# Selecting among aluminium vacancies in crystals that contain phosphorus by defect formation energy

This search covers 10 aluminium vacancies in crystals that contain phosphorus. The goal is a defect formation energy of 4.87 eV within 0.05 eV, and candidates are calculated one after another using PBEsol in the unnamed plane-wave code.

Previous calculations provide the maximum shift of a host atom for every candidate:

```
candidate      crystal structure                                                                               defect  max. shift of a host atom (Å)
Al3Ga2InAs2P4                 P1                                           Al vacancy (site 3 of 3), cell of 35 atoms                           0.58
Al2In2AsP3                    Cm  Al vacancy (next to 4 P), +0.5% biaxial strain in the (001) plane, cell of 31 atoms                           0.32
Al2In5P5N2                  Imm2                                           Al vacancy (next to 4 P), cell of 27 atoms                           1.63
Al4As3P                     Amm2                                  Al vacancy (next to 3 As and 1 P), cell of 63 atoms                           0.28
Al3GaP4                    P-43m                                                         Al vacancy, cell of 31 atoms                           0.12
AlInP2                    Pmc2_1                                                         Al vacancy, cell of 31 atoms                           0.34
AlGa3P2N2                     Cm                                                         Al vacancy, cell of 31 atoms                           0.56
AlGaSbP                      R3m              Al vacancy, −2.25% biaxial strain in the (0001) plane, cell of 27 atoms                           0.47
GaAlP2                     I-42d                                                         Al vacancy, cell of 31 atoms                           0.14
Al2In3P5                    Imm2                                                         Al vacancy, cell of 29 atoms                           0.39
```

Among aluminium vacancies in crystals that contain phosphorus, a larger maximum shift of a host atom has mostly gone with a lower defect formation energy in earlier results, and this guides which candidate to try next.

Run 1: the Al vacancy in Al2In5P5N2, giving 4.11 eV. Since the value is too low, the next choice is the Al vacancy in Al3Ga2InAs2P4, whose maximum shift of a host atom of 0.58 Å is smaller. It yields 4.33 eV. Too low. We move to a crystal with a smaller maximum shift of a host atom, namely the Al vacancy in Al2In3P5 (0.39 Å), which gives 4.85 eV. The Al vacancy in Al2In3P5, at 4.85 eV, is close enough to 4.87 eV, and the search ends.